### Which crystal to pick among crystals that contain tellurium for a target Debye temperature

We looked for a crystal among 12 crystals that contain tellurium whose Debye temperature is 335.70 K, within 7.00 K, calculating one candidate at a time using LDA in Quantum ESPRESSO. Below are the candidates with their mean atomic mass, a property known in advance.

```
candidate,structure,mean atomic mass (u)
BaTe,rock salt,132.5
ZnTe,zinc blende,96.5
ZnCd2HgTe4,P-4m2,125.1
Zn4TeO7,F-43m,41.8
BeTe,zinc blende,68.3
Be2TeSe,I-42d,56.1
SrSn3Te4,Pm-3m,119.3
SrTe,rock salt,107.6
GaInCdTe4,I-4,115.3
HgTe,rock salt,164.1
HgTe,wurtzite,164.1
Sn3TeSe2,P-3m1,106.9
```

Earlier data on crystals that contain tellurium point the way here. Those with a higher mean atomic mass mostly show a lower Debye temperature.

The search begins with GaInCdTe4, which gives 184.27 K. Too low, so we looked for a lower mean atomic mass. The choice is Zn4TeO7, whose mean atomic mass is 41.8 u, and the result is 344.04 K. The last two results, joined by a straight line, suggest a mean atomic mass of about 45.6 u. The nearest candidate still available is Be2TeSe at 56.1 u. It gives 391.16 K. With Be2TeSe the value went the wrong way, contrary to the rule of thumb. Clearly the mean atomic mass does not decide everything, and the search goes on. Since the value is too high, the next candidate should have a higher mean atomic mass. That is BeTe, at 68.3 u, and it yields 340.30 K. That settles it. This crystal is the one looked for, after four runs in total.